This section searches for the biaxial strain in the (001) plane that brings the mean nearest-neighbour distance of SrS (rock salt) to 2.964 Å, to within 0.002 Å, using PBEsol calculations in Quantum ESPRESSO. Runs are possible at 0, +1.2, +2.4 and +3.6 %, and not at any setting in between.

At 0 %, the first run yields 2.984 Å.

The first run used a setting at one end of the available range, and its result was too high. Only settings on one side of it remain, so the next run uses +2.4 %, which gives 2.963 Å.

Since this falls within the tolerance, the search is complete after two runs.